Search over pressure for a wanted mean nearest-neighbour distance of LiCu2Si (Heusler)

What pressure brings the mean nearest-neighbour distance of LiCu2Si (Heusler) to 2.38 Å, within 0.01 Å? This was settled by calculations with PBEsol, using Quantum ESPRESSO. No runs can be made at settings other than 0, 5, 10, 15 and 20 GPa.

A value of 2.46 Å was obtained from the first run, at 0 GPa.
The run so far gave a value that is too high, and pressure usually brings the atoms closer together. This points towards 10 GPa, which was run next and gave 2.40 Å.
By a linear estimate through the last two runs, about 13.3 GPa would be needed. At 15 GPa, the nearest setting available, 2.38 Å was obtained.
The target of 2.38 Å is met within the tolerance, so no further runs were needed.